We sought the pressure at which the minimum direct gap of MgZnO2 (P3m1) reaches 1.90 eV within 0.02 eV, using PW91 calculations in SIESTA. Calculations are available only at the following settings: 0, 4, 8 and 16 GPa.

The first setting, 8 GPa, gives a value of 2.01 eV. This lies above the target. A second run at 16 GPa, needed to determine the direction of change, yields 2.37 eV. A linear estimate from the last two results places the target near 5.6 GPa. At the closest available setting, 4 GPa, we obtain 1.93 eV. The value approached the target but did not reach it. A run further along, at 0 GPa, gives 1.84 eV. Although the target of 1.90 eV is bracketed by the results at the adjacent settings 0 GPa and 4 GPa, neither result lies within the tolerance. Of the two, 4 GPa comes closest, giving 1.93 eV. Interpolating linearly between them places the target near 2.7 GPa.